**Finding the pressure that gives B4As2PN (Pmm2) a set density**

Task: find the pressure at which the density of B4As2PN (Pmm2) reaches 3.528 g/cm³ within 0.030 g/cm³, using PBE+D3(BJ) calculations in GPAW. Runs can be made at 0, 1.5, 3, 4.5 and 6 GPa only.

The run at 3 GPa comes out at 3.690 g/cm³.

Pressure raises the density. With the value too high, the search moves to 0 GPa, which gives 3.351 g/cm³.

A straight line through the last two runs reaches the target near 1.6 GPa. The nearest available setting, 1.5 GPa, gives 3.520 g/cm³.

The result is close enough to 3.528 g/cm³, so the search is complete after three runs.